This entry searches for the biaxial strain in the (0001) plane at which the minimum direct gap of MoTeSe (P-3m1) is 1.536 eV, allowing 0.010 eV. HSE06@PBE calculations in GPAW 26.7.0 supply the values. All structures had first been relaxed using PBE+D3(BJ). For reference, the settings that can be run are -3.6, -2.4, -1.2 and 0 %. Values in between cannot be computed directly.

First run: at 0 %, the value is 1.819 eV. The starting point was the extreme setting, and the value it produced was too high. Because no setting lies further out, the remaining candidates are all on one side. Running -1.2 % gives 1.771 eV.

The value changed the right way but not enough, so I go on to -3.6 %, which gives 1.539 eV. That is close enough to the target of 1.536 eV, and the search stops after three runs.